Our goal was a volume per atom of 27.1 Å³, within 0.3 Å³, for YAs (rock salt). The question was which share of As replaced by Bi gave this, and we found out by calculation with PET-OMAD-S in UPET. We restricted ourselves to 0, 25, 50, 75 and 100 %, because no calculations could be carried out at any other setting.

We began with a run at 0 %, which gave 23.8 Å³. We had started at one end of the range, and the result there was already too low. Because no setting lay further out on that side, the search could only continue in the other direction. The next run used 50 % and returned 27.1 Å³. That was close enough, and the search ended here.